Among 8 crystals with the rock-salt structure, we look for one whose maximum zone-centre phonon frequency without LO shift equals 115.6 cm⁻¹ to within 9.0 cm⁻¹. The maximum zone-centre phonon frequency without LO shift is calculated with LDA in CP2K 2026.2, one candidate after another.

To steer the search we use the mean atomic mass, which is already known for every candidate, as shown in the table below.

```json
[
  {"candidate": "MnTe", "mean atomic mass (u)": 91.27},
  {"candidate": "CdO", "mean atomic mass (u)": 64.20},
  {"candidate": "TiC", "mean atomic mass (u)": 29.94},
  {"candidate": "InSb", "mean atomic mass (u)": 118.29},
  {"candidate": "LaS", "mean atomic mass (u)": 85.48},
  {"candidate": "MnO", "mean atomic mass (u)": 35.47},
  {"candidate": "CrN", "mean atomic mass (u)": 33.00},
  {"candidate": "LaSe", "mean atomic mass (u)": 108.94}
]
```

For crystals with the rock-salt structure, earlier results suggest that the mean atomic mass and the maximum zone-centre phonon frequency without LO shift tend to move in opposite directions: a higher mean atomic mass mostly comes with a lower maximum zone-centre phonon frequency without LO shift. This helps us choose among the candidates.

For the first candidate, MnO, the maximum zone-centre phonon frequency without LO shift comes to 393.3 cm⁻¹. This is too high, so a crystal with a higher mean atomic mass is chosen next: LaSe, with a mean atomic mass of 108.94 u. It gives 191.5 cm⁻¹. Since the result is too high, InSb comes next. Its mean atomic mass of 118.29 u is higher. The calculation gives 110.4 cm⁻¹. With 110.4 cm⁻¹, InSb meets the target of 115.6 cm⁻¹, after three runs in all.